## Choosing the share of In replaced by Al at which InAgSe2 (I-42d) attains a required lattice parameter c

For InAgSe2 (I-42d), which share of In replaced by Al gives a lattice parameter c of 11.40 Å, within 0.05 Å? We answer this with calculations in VASP 6.6.1, using r2SCAN. The choice of settings is limited to 0, 25, 50, 75 and 100 %, and no further values can be calculated.

Starting at 25 %, we obtain 11.62 Å.

This is above the target. With only one result, the direction is not yet known, so a second run at 50 % is needed. It yields 11.39 Å.

The result falls within the tolerance, so no further runs are needed. In all, two runs were made.

An interpolation between the runs puts the point of exactly 11.40 Å at roughly 48.9 %.